The task is to find the biaxial strain in the (010) plane that brings the effective electron mass of HfWO5 (Pmn2_1) to 0.73 mₑ, within 0.01 mₑ, with PBE calculations in VASP 6.6.1. Runs could be performed at -2, -1, 0, +1 and +2 % and at no other settings.

A first calculation at -1 % gives 0.82 mₑ. This is too high, and a single run does not show which way to go, so a second run is made at 0 %. It gives 0.76 mₑ.

Continuing in the same direction, the run at +1 % gives 0.73 mₑ. The result meets the target of 0.73 mₑ within the tolerance, so the search stops here.